### Determination of the biaxial strain in the (001) plane at which Li2Al3AgO6 (C2/m) attains a target volume per atom

For Li2Al3AgO6 (C2/m), the biaxial strain in the (001) plane giving a volume per atom of 9.338 Å³, with a tolerance of 0.010 Å³, was searched for. The calculations were carried out at the MACE-MPA-0 level using MACE. Calculations can be performed only at the following settings: -2.4, -1.6, -0.8 and 0 %.

The starting point was 0 %, for which 9.521 Å³ was found. So far the result is too high. It is known that stretching a crystal usually gives it more volume. Accordingly, -0.8 % is chosen as the next setting, and 9.432 Å³ is obtained.

A linear estimate from the two most recent runs gives about -1.64 %. Since -1.6 % is the nearest available setting, it was used. The result was 9.342 Å³. The target of 9.338 Å³ is thus met within the tolerance, and the search is ended after three runs.